The goal is a density of 10.03 g/cm³ for SrPt2As2 (P4/nmm), within 0.03 g/cm³. We look for the biaxial strain in the (001) plane that gives it. The runs use MACE-MPA-0 in MACE 0.3.16. Nothing between the listed points is computed. The available settings are -3, -1.5, 0, +1.5 and +3 %.

We start at +3 %. The result is 9.91 g/cm³. The value came out too low. What we know is that stretching a crystal usually lowers its density. So 0 % is the sensible next step. It gives 10.18 g/cm³.

From a straight line through the last two runs, the target sits at roughly +1.7 %. Running at +1.5 %, the closest option, gives 10.04 g/cm³. This meets the target 10.03 g/cm³ within the tolerance. No more runs are needed.